We want the volume per atom of Al5Co3 (Pm) to come to 13.086 Å³, within 0.030 Å³, and ask which biaxial strain in the (001) plane achieves this. The answer comes from PET-OMat-S calculations in UPET 0.3.1. We can carry out runs at -2, -1, 0, +1 and +2 % and at no other settings.

The first run, at 0 %, gives 12.902 Å³.

So far the value is too low. Physics gives a clear hint here: stretching a crystal usually gives it more volume. Following that hint, we move to +1 % and obtain 13.080 Å³. That is close enough to the target of 13.086 Å³, so we stop.